## Young's modulus across crystals of three elements: finding a suitable candidate

Using SevenNet-0 in SevenNet 0.13.0, we calculate the Young's modulus of 12 crystals of three elements one by one until we find a value within 8.0 GPa of 45.0 GPa.

The table below lists the volume per atom of each candidate, taken from earlier calculations.

| candidate | volume per atom (Å³) |
|---|---|
| Ga3InSb4 (Pm-3m) | 25.677 |
| CoWGe (P-62m) | 13.542 |
| HfZn3Al3 (R-3m) | 18.330 |
| Sr2MgSb2 (Cmc2_1) | 34.661 |
| MnAlSi (P4/nmm) | 13.895 |
| Fe2CoPd (P4/mmm) | 12.747 |
| NaBiF4 (R-3m) | 15.592 |
| Si6GeC7 (R3m) | 10.742 |
| CoNi2Sn6 (I4/mmm) | 20.593 |
| Al3PN2 (Imm2) | 13.205 |
| FeCoB2 (Amm2) | 7.858 |
| Sc5InO9 (Cm) | 11.678 |

In earlier results for crystals of three elements, candidates with a larger volume per atom mostly showed a lower Young's modulus. That trend guides the selection here.

1. Starting with FeCoB2, we obtain 250.5 GPa.
2. That is above the target, so the next candidate should have a larger volume per atom: CoNi2Sn6, whose volume per atom is 20.593 Å³. It gives 55.4 GPa.
3. Since the value is too high, the next choice is Ga3InSb4, whose volume per atom of 25.677 Å³ is larger. It yields 50.6 GPa.

This crystal falls within the tolerance of the target, so the search ends with it.